The task was to find, among 10 crystals of three elements, one whose longitudinal speed of sound was 7.8 km/s within 0.1 km/s. Candidates were calculated one at a time with PET-OMat-S in UPET 0.3.1.

Earlier calculations had given the mean nearest-neighbour distance for every candidate, as listed below.

```
candidate  structure  mean nearest-neighbour distance (Å)
B5Sb3As2        Imm2                               2.1540
VFe7B4          Cmm2                               2.1506
Al5As4P          R3m                               2.4501
TaVGe2          R-3m                               2.5455
Al2AsP           R3m                               2.4098
CrMoO6        P4/mmm                               1.8798
AlCo2Ag3        P2/m                               2.5944
Nb3MoO8         Cmmm                               2.0512
HfVO4         P2_1/c                               1.9697
ZrRu2N3        P-3m1                               2.1400
```

Among crystals of three elements, earlier results had shown that the longitudinal speed of sound was mostly lower where the mean nearest-neighbour distance was larger. We used this to pick candidates.

1. For the first candidate, VFe7B4, the longitudinal speed of sound came out as 7.1 km/s.
2. To bring the value up, we picked HfVO4, with a smaller mean nearest-neighbour distance of 1.9697 Å, and obtained 7.0 km/s.
3. HfVO4 did not follow the rule of thumb, and its result moved away from the target. The mean nearest-neighbour distance was clearly not all that mattered, and we kept going. To bring the value up, we picked CrMoO6, with a smaller mean nearest-neighbour distance of 1.8798 Å, and obtained 7.8 km/s.

With this result the crystal was identified, and the search was complete.